We want the density of Sr2HN (R-3m) to come to 3.99 g/cm³, within 0.01 g/cm³, and ask which strain along [11-20] under uniaxial stress achieves this. The answer comes from PBE+D4 calculations in VASP. Only the settings -1.2, 0, +1.2 and +2.4 % are open to calculation, and no values in between can be tried.

The search opens with a run at 0 %, which gives 4.05 g/cm³. So far the value is too high. Physics gives a clear hint here: stretching a crystal usually lowers its density. Following that hint, we move to +1.2 % and obtain 4.03 g/cm³. Right direction, not far enough. At +2.4 %, one step further, the result is 4.00 g/cm³. This result lies within the tolerance, which completes the search.